# Search for a wanted work function among films that contain palladium

Which of 13 films that contain palladium has a work function of 4.78 eV, within 0.04 eV? To answer this, the work function is calculated with r2SCAN in VASP 6.6.1 for one candidate after another.

From earlier calculations, the mean nearest-neighbour distance is already known for each candidate. The values are as follows.

```
candidate        crystal structure    film  mean nearest-neighbour distance (Å)
Ag2PdSn(100)                  Pmmn   4.7 Å                               2.7131
Pd6Si2Ge(10-10)              P-62m  22.7 Å                               2.4346
LaPd2Sb2(100)               P4/nmm   4.6 Å                               2.7365
PdRuSiGe(100)                 P2_1  14.4 Å                               2.4688
NiPdSi2(010)                  Pmmn   6.6 Å                               2.3415
PdIrGe2(010)                Pmc2_1  18.6 Å                               2.4637
PdSe(11-20)              NiAs type   3.8 Å                               2.4820
SrPd2As2(100)               I4/mmm   6.5 Å                               2.6244
In2Pd(010)                  I4/mmm   3.7 Å                               2.7414
SrPd2P2(100)                I4/mmm   4.2 Å                               2.4346
PdPtSi2(010)                Pmc2_1  12.0 Å                               2.3999
LiPd2Sn(110)               Heusler   6.6 Å                               2.6309
PdPtAs4(001)                P2_1/c   9.0 Å                               2.4405
```

For films that contain palladium, earlier results indicate that the work function is mostly smaller where the mean nearest-neighbour distance is larger. The choice of candidates follows this trend. A first calculation for PdIrGe2(010) gives a work function of 4.39 eV. That is too low. A candidate with a smaller mean nearest-neighbour distance is needed, so NiPdSi2(010) (2.3415 Å) comes next and gives 4.87 eV. A linear estimate puts the target at a mean nearest-neighbour distance of about 2.3644 Å. Of the remaining crystals, PdPtSi2(010) comes closest with 2.3999 Å, and its calculation gives 4.81 eV. That value is close enough to 4.78 eV, so this crystal is the one sought, found after three runs.